MnNiSi (P6_3/mmc): the pressure is sought at which the lattice parameter a equals 3.875 Å within 0.002 Å. Runs use PBEsol in VASP 6.6.1. Runs are available only at 0, 1.5, 3 and 6 GPa.

At 0 GPa the result is 3.907 Å. Current result: too high. Because pressure usually shortens the lattice parameters, the search moves to 1.5 GPa. Result: 3.898 Å. From a straight line through the two latest results, the target is expected near 5.3 GPa. At 6 GPa, the nearest setting available, the result is 3.876 Å. The target was 3.875 Å. This result is within tolerance, and the search stops here.